We wish to determine the pressure for which C (diamond) has a density of 3.571 g/cm³, allowing a tolerance of 0.005 g/cm³. Each trial is a calculation with PET-MAD-S 1.6, carried out in UPET. Runs may be carried out at 0, 3, 6, 9 and 12 GPa, and at no other settings.

The first run, at 0 GPa, gives 3.547 g/cm³. As the value found so far is too low and pressure raises the density, the search continues with 6 GPa. The result at this setting is 3.598 g/cm³. A linear estimate from the last two results places the target near 2.8 GPa. We therefore run at 3 GPa, the nearest setting available, and obtain 3.573 g/cm³. This value is close enough to 3.571 g/cm³, and the search is complete after three runs.